## The biaxial strain in the (11-20) plane at which Si2Ge (P3m1) has the wanted density

Goal: find the biaxial strain in the (11-20) plane at which Si2Ge (P3m1) has a density of 3.50 g/cm³ (±0.01 g/cm³). All runs used PBEsol in the unnamed code. Runs are only available at -2.4, -1.6, -0.8 and 0 %.

First run at 0 %, result 3.42 g/cm³.

The value is too low, and since stretching a crystal usually lowers its density, the next run uses -0.8 %. It gives 3.46 g/cm³.

A linear estimate from the last two runs points to about -1.60 %, so I ran the nearest setting, -1.6 %: 3.50 g/cm³.

That meets the target of 3.50 g/cm³ within the tolerance, so no further runs are needed.